Using PET-OMat-S+D3(BJ) in UPET 0.3.1, we searched for the biaxial strain in the (001) plane at which AlAs (zinc blende) has a mean nearest-neighbour distance of 2.467 Å, within 0.001 Å. Only -1.5, -0.75, 0, +0.75 and +1.5 % are available as settings for the runs.

We started at 0 %. This gives 2.455 Å.
It is known that stretching a crystal usually moves its atoms apart. The result so far was too low, so the next setting was +0.75 %. This gave 2.461 Å.
The linear estimate is +1.50 %. The nearest setting we can use is +1.5 %. It gives 2.467 Å.
This is within the tolerance, and the search ends.